The aim is to identify, among 14 crystals with the antifluorite structure, one with a maximum zone-centre phonon frequency without LO shift of 99.0 cm⁻¹ within 10.0 cm⁻¹. The candidates are calculated one after the other with PET-OMat-S in UPET.

The mean nearest-neighbour distance of each candidate is known from earlier calculations and is listed in the table below.

```
candidate  mean nearest-neighbour distance (Å)
Al2Ir                                     2.55
Al2Rh                                     2.54
In2Au                                     2.88
In2Ge                                     2.98
In2Cu                                     2.76
Li2O                                      2.00
Pt2Si                                     2.48
V2Ni                                      2.42
Ni2Si                                     2.30
Sn2C                                      2.75
Ru2P                                      2.40
Mg2C                                      2.37
Co2Si                                     2.29
Al2Co                                     2.45
```

The choice is guided by a trend seen in earlier results for crystals with the antifluorite structure: among them, a larger mean nearest-neighbour distance mostly goes with a lower maximum zone-centre phonon frequency without LO shift. The first candidate is Mg2C, for which a maximum zone-centre phonon frequency without LO shift of 363.5 cm⁻¹ is obtained. The value is too high. The next candidate is therefore In2Au, whose mean nearest-neighbour distance is larger, at 2.88 Å, and for which 113.7 cm⁻¹ is obtained. From a straight line through the two most recent results, a mean nearest-neighbour distance of about 2.91 Å is expected to meet the target. The next candidate is In2Ge, whose mean nearest-neighbour distance of 2.98 Å comes closest, and the result is 97.6 cm⁻¹. Since this value lies within the tolerance, the crystal is identified as the one that was sought, three runs having been made in all.